Aim: among 10 crystals that contain nitrogen, find one with an elastic constant C13 of 124 GPa, within 5 GPa. Candidates are calculated one by one with PET-OMat-S in UPET 0.3.1. Values of volume per atom for the candidates come from earlier calculations and are given below.

```
candidate   structure  volume per atom (Å³)
Ti3Nb2MoN6     P4/mmm                10.242
AlIn5N6          P31m                15.024
Ga3AsN4          P3m1                12.869
Sc3AlN4          R-3m                10.760
Sc6InN7          R-3m                11.742
ZrCr3CN3         P3m1                 9.342
Ba3AgN       P6_3/mmc                36.419
V2SiN          P4/mmm                11.848
HfTi2CN2       I4/mmm                10.687
Y2Mn2N3Cl3      P-6m2                18.060
```

Earlier results for crystals that contain nitrogen show that those with a larger volume per atom mostly have a lower elastic constant C13. This guides the choice here, though the rule is drawn from crystals that contain nitrogen only.

First candidate: Y2Mn2N3Cl3. It gives 15 GPa. Since the value is too low, ZrCr3CN3 is chosen for its smaller volume per atom of 9.342 Å³. Its result is 181 GPa. A straight line through the two latest results meets the target at a volume per atom of about 12.336 Å³. V2SiN (11.848 Å³) is the nearest still untried, and it gives 71 GPa. Joining the last two points with a straight line gives a volume per atom near 10.641 Å³. HfTi2CN2, with 10.687 Å³, is nearest among the rest and gives 122 GPa. Having found the crystal that meets the target, the search stops after four runs.